# Selecting from films that contain gallium by electron affinity

Among 12 films that contain gallium, we seek one with an electron affinity of 3.450 eV (within 0.040 eV). Candidates are calculated singly, with HSE06 in VASP, until one meets this. The calculations use structures that had previously been relaxed with PBEsol.

Previous calculations provide the band gap of each candidate, and the table below gathers them together.

```
candidate         crystal structure                    film  band gap (eV)
Ga2Cu2Te3Se(110)                  –  8 Å, Se at the surface            1.7
AlGaPN(11-20)                  P3m1                   8.6 Å            1.9
GaAs(110)               zinc blende                   4.0 Å            2.3
GaInAsP(11-20)                  R3m                   6.1 Å            0.9
Ga2AsP(110)                       –  8 Å, As at the surface            1.6
GaIn2As2P(11-20)               P3m1                   6.2 Å            1.0
Ga5Sb3AsP(100)                    –   8 Å, P at the surface            1.4
GaN(110)                          –  8 Å, Ga at the surface            0.2
GaAgSe2(110)                  I-42d                   4.2 Å            3.2
AlGaInSb3(11-20)               P3m1                   8.9 Å            1.3
AlGa2SbAs2(100)                Imm2                   8.3 Å            1.4
Ga2SbAs(110)                      –  9 Å, As at the surface            1.2
```

Earlier results for films that contain gallium show that those with a larger band gap mostly have a smaller electron affinity. This guides the choice of the next candidate.

Starting with AlGa2SbAs2(100), we obtain an electron affinity of 3.803 eV.

As the result lies above the target, the next choice is AlGaPN(11-20), with a larger band gap of 1.9 eV. It gives 3.464 eV.

This is the crystal that was sought, so the search stops after two runs.